Searching among films that contain thallium for a set value of work function

The question is which of 11 films that contain thallium has a work function of 3.665 eV, within 0.050 eV. The work function is calculated one candidate at a time with PBE in VASP.

The mean nearest-neighbour distance of each candidate is known from earlier calculations. The values are listed below.

| candidate | crystal structure | film | mean nearest-neighbour distance (Å) |
|---|---|---|---|
| NaTl(110) | – | 8 Å, Na at the surface | 3.280 |
| KTl2Bi(110) | Heusler | 8.6 Å | 3.468 |
| Tl3Cd2(0001) | – | 14 Å, Cd at the surface | 3.374 |
| TlMo3Te3(0001) | P6_3/m | 6.9 Å | 2.799 |
| YTlGe(010) | Cmcm | 5.2 Å | 3.039 |
| Na3Y3InTl2Ag3(110) | – | 8 Å, Tl at the surface | 3.114 |
| GdTl3(111) | Cu3Au type | 5.5 Å | 3.181 |
| TlBi2(11-20) | P6/mmm | 5.8 Å | 3.217 |
| NaTl3Pb2(110) | – | 8 Å, Pb at the surface | 3.319 |
| TlBiSe2(11-20) | R-3m | 6.5 Å | 2.994 |
| Lu2Ga3Tl3(111) | – | 10 Å, Tl at the surface | 2.949 |

Earlier results indicate a rule for films that contain thallium. Those with a larger mean nearest-neighbour distance mostly show a smaller work function. The search relies on this rule.

The search begins with KTl2Bi(110), which gives a work function of 3.001 eV. The result falls short of the target. So we choose Na3Y3InTl2Ag3(110), whose mean nearest-neighbour distance is smaller at 3.114 Å. Its result is 3.350 eV. The value is below the target. The next candidate needs a smaller mean nearest-neighbour distance. Lu2Ga3Tl3(111) has 2.949 Å and gives 3.958 eV. The target is estimated at a mean nearest-neighbour distance of about 3.029 Å by a straight line through the last two points, and YTlGe(010), with 3.039 Å, is the closest remaining choice. It gives 3.682 eV. This crystal fulfils the target of 3.665 eV. The search is complete.